Worked exercise: from a list of 13 crystals of three elements, identify one with a minimum direct gap of 3.01 eV, give or take 0.09 eV. The calculations use PBE+D2 in Quantum ESPRESSO and are done one by one. The crystal structures had been relaxed beforehand with rev-vdW-DF2.

The known mean atomic masses of the candidates are these.

```
candidate,mean atomic mass (u)
Mo2Te3Se (P3m1),108.9
GeSb2Te4 (R-3m),118.1
NiPS3 (C2/m),37.2
CdH2O2 (P-3m1),29.3
Mo4Te5Se3 (Pm),104.9
AlBN2 (Amm2),16.5
AlBN2 (P-6m2),16.5
BSbN2 (P-3m1),40.1
MnPS3 (C2/m),36.4
AlBN2 (P3m1),16.5
Ga2PCl (P-6m2),51.5
Ge4Se3S (Pmm2),69.9
InBN2 (P-62m),38.4
```

Among crystals of three elements, a higher mean atomic mass has mostly gone with a smaller minimum direct gap in earlier results, and this guides which candidate to try.

We begin with Ge4Se3S, and its minimum direct gap is found to be 0.68 eV. Too low, so a lower mean atomic mass is wanted. We take AlBN2 (Amm2) (16.5 u), which yields 3.06 eV. This is the crystal we were looking for, so the search ends here.